To find a crystal among 12 crystals of space group P2/m whose minimum direct gap equals 0.58 eV within 0.10 eV, we calculated the minimum direct gap candidate by candidate using r2SCAN in the unnamed plane-wave code.

The candidates and their mean nearest-neighbour distance, taken from earlier calculations, are summarised in the following table.

| candidate | mean nearest-neighbour distance (Å) |
|---|---|
| NaLaZrTiO6 | 2.095 |
| ZrHf3S8 | 2.518 |
| Y4S3O3 | 2.411 |
| FeRuTe4 | 2.581 |
| Pb2SeS | 3.018 |
| LiLaZrTiO6 | 2.086 |
| Si3GeO8 | 1.785 |
| NaScZn4As4 | 2.548 |
| ZrHf3Se8 | 2.637 |
| BaSrCd4Sb4 | 3.001 |
| SiGe3 | 2.405 |
| NaScZn4N4 | 2.068 |

For crystals of space group P2/m, a larger mean nearest-neighbour distance has mostly been found alongside a smaller minimum direct gap in earlier results, which informed the order in which candidates were examined. We began with Si3GeO8, for which the calculation yields 4.89 eV. The value exceeds the target, and we therefore selected Pb2SeS, whose mean nearest-neighbour distance of 3.018 Å is larger. Its calculation gives 0.64 eV. The crystal thus meets the target of 0.58 eV within the tolerance and is the one the search was aimed at.